Task: find the pressure at which GeSb2Te3Se (Imm2) has a lattice parameter c of 11.9235 Å, within 0.0300 Å. The runs use r2SCAN in VASP 6.6.1. The available settings are 0, 1, 2 and 3 GPa, and no others.

The calculation at 0 GPa comes first. It gives 12.3416 Å.
So far the value is too high. Since pressure usually shortens the lattice parameters, we move to 2 GPa. The result is 11.9143 Å.
That is close enough. The search took two runs.